Which of 10 crystals of three elements has a density of 9.474 g/cm³, within 0.300 g/cm³? The density is calculated with SevenNet-0 in SevenNet, one candidate at a time. Each candidate's mean atomic mass is known from the outset and appears in the table below.

```
candidate  structure  mean atomic mass (u)
ZrHfSe4           Pc                    98
Zr2TlC      P6_3/mmc                   100
Hf2GeO6         C222                    58
YFeNi4         P-6m2                    63
ZnSiN2         P-6m2                    30
Si2P2S        Cmc2_1                    30
In6As5P           Cm                    91
NaBiF4          R-3m                    51
FeNiPt          P3m1                   103
Co5Ir3Mo8       Fmm2                   102
```

For crystals of three elements, earlier work suggests a general tendency: where the mean atomic mass is higher, the density is mostly higher as well. The search makes use of this. Beginning with In6As5P, the density is found to be 5.225 g/cm³. The last result lies below the target, which points to a crystal with a higher mean atomic mass. FeNiPt, at 103 u, produces 13.364 g/cm³. A linear estimate from the last two results gives a mean atomic mass of about 97 u. ZrHfSe4 is nearest among those left. Its mean atomic mass is 98 u, and it gives 6.861 g/cm³. The target should lie near a mean atomic mass of 100 u, by a straight line through the last two results. Zr2TlC has 100 u, the nearest value left. The calculation gives 8.739 g/cm³. The result falls short of the target, and the search turns to a higher mean atomic mass. The choice is Co5Ir3Mo8, at 102 u, which yields 12.343 g/cm³. After five runs, the search closes without a match. Taken together with the rule that guided it, the results point to a crystal whose mean atomic mass lies between 100 u and 102 u, yet none of the remaining candidates falls in that range. The nearest result was that of Zr2TlC, at 8.739 g/cm³.